**A search over the biaxial strain in the (100) plane for a wanted volume per atom of GaIn2Se2S (Cm)**

The question here is which biaxial strain in the (100) plane gives GaIn2Se2S (Cm) a volume per atom of 27.68 Å³, to within 0.04 Å³. Calculations with PBE+D3(BJ), run in VASP, are used to answer it. Within this protocol, a run can be made at each of 0, +0.8, +1.6 and +2.4 %, and at no setting outside this list.

The first run, at 0 %, gives 26.81 Å³. The present result is too low, and stretching a crystal usually gives it more volume. This points to +1.6 % as the next setting. There the value comes out at 27.39 Å³. From the last two results a linear estimate of +2.40 % follows. The nearest available setting to this is +2.4 %, which gives 27.69 Å³. This value satisfies the tolerance, so the protocol stops at this point.